The question is which of 14 crystals with the Heusler structure that contain silver has a Young's modulus of 42.3 GPa, within 3.0 GPa. It is answered by calculating the Young's modulus of the candidates one by one, with PET-OMat-S in UPET. Before the search is started, the known values of mean nearest-neighbour distance for the candidates are listed, taken from earlier calculations.

```
candidate,mean nearest-neighbour distance (Å)
Ni2AgSn,2.673
CuAgPd2,2.702
TaCo2Ag,2.613
MgInAg2,2.924
Sc2CuAg,2.902
MgAlAg2,2.821
TiGa2Ag,2.793
LiAlAg2,2.744
Li2AlAg,2.717
MgCdAg2,2.910
Al2CoAg,2.627
Cu2AgSn,2.756
Li2TlAg,2.861
AlCo2Ag,2.566
```

Among crystals with the Heusler structure that contain silver, a larger mean nearest-neighbour distance has mostly been found together with a lower Young's modulus in earlier results. The search is guided by this rule.

1. The first candidate is TiGa2Ag, for which a Young's modulus of 46.2 GPa is obtained.
2. The value is too high. The next candidate is therefore MgAlAg2, whose mean nearest-neighbour distance of 2.821 Å is larger, and 69.1 GPa is found for it.
3. The rule of thumb does not hold for MgAlAg2: its result has moved away from the target. Other factors besides mean nearest-neighbour distance must play a part, and the search is continued. A larger mean nearest-neighbour distance should bring the value down, so MgCdAg2 is chosen, with 2.910 Å. Its result is 57.5 GPa.
4. The result lies above the target. For this reason MgInAg2 is taken next, as its mean nearest-neighbour distance is larger (2.924 Å). A value of 43.9 GPa is obtained.

The target, 42.3 GPa, is met within the tolerance, so the search ends with this crystal after four runs.